**Searching among films with (11-20) faces for a given surface energy**

The question is which of 9 films with (11-20) faces reaches a surface energy of 0.421 J/m², within 0.040 J/m². We answer it by calculating one candidate after the other with MACE-MPA-0 in MACE 0.3.16. For each candidate, the table lists the mean nearest-neighbour distance from earlier calculations.

| candidate | crystal structure | film | mean nearest-neighbour distance (Å) |
|---|---|---|---|
| Ga2AsP(11-20) | R3m | 4.0 Å | 2.36 |
| Al2BiAs(11-20) | R3m | 4.2 Å | 2.53 |
| GaInSbAs(11-20) | P3m1 | 4.3 Å | 2.54 |
| MgGeN2(11-20) | P3m1 | 9.6 Å | 1.87 |
| GaIn2As3(11-20) | P3m1 | 6.4 Å | 2.56 |
| Al5Ni2(11-20) | R-3m | 4.2 Å | 2.47 |
| Al2PN(11-20) | R3m | 3.5 Å | 1.93 |
| WN(11-20) | WC type | 7.2 Å | 2.09 |
| MgGaInO4(11-20) | R3m | 5.1 Å | 1.97 |

Earlier results for films with (11-20) faces show that those with a larger mean nearest-neighbour distance mostly have a lower surface energy. We use this to guide the choice.

Starting with Ga2AsP(11-20), we obtain 0.582 J/m². The value lies above the target. Moving to a larger mean nearest-neighbour distance, we calculate Al5Ni2(11-20), whose mean nearest-neighbour distance is 2.47 Å, and get 1.270 J/m². The result for Al5Ni2(11-20) moved away from the target, against the rule of thumb, so the mean nearest-neighbour distance is not all that counts. We continue the search. Since we are above the target, we choose a crystal with a larger mean nearest-neighbour distance. GaInSbAs(11-20), at 2.54 Å, gives 0.375 J/m². By a straight-line estimate, we want a mean nearest-neighbour distance of about 2.54 Å. The remaining candidate closest to this is Al2BiAs(11-20), at 2.53 Å, and it gives 0.394 J/m². This value is within the tolerance, so this crystal is the one we wanted.